The task is to find, among 11 crystals of space group Pm-3, one whose formation energy is -0.517 eV/atom within 0.010 eV/atom. Calculations use r2SCAN in GPAW, one crystal at a time.

For each candidate, the volume per atom from earlier calculations is as follows.

| candidate | volume per atom (Å³) |
|---|---|
| Nb6InPb | 18.906 |
| Nb6GaSn | 17.922 |
| V6SiAs | 13.090 |
| Nb6InSn | 18.650 |
| Nb6AlGa | 17.280 |
| Nb6SnPb | 18.881 |
| Nb6GaGe | 17.093 |
| Nb6BiSb | 18.790 |
| Nb6GaPb | 18.178 |
| Nb6AlIn | 18.023 |
| Nb6GaPt | 17.262 |

Guide for crystals of space group Pm-3, from earlier results: a larger volume per atom mostly comes with a higher formation energy.

For Nb6BiSb, the first candidate, the result is -0.210 eV/atom. Above the target. A smaller volume per atom is tried with V6SiAs (13.090 Å³), which gives -0.516 eV/atom. That matches the target of -0.517 eV/atom, so this is the crystal sought. The search ends after two runs.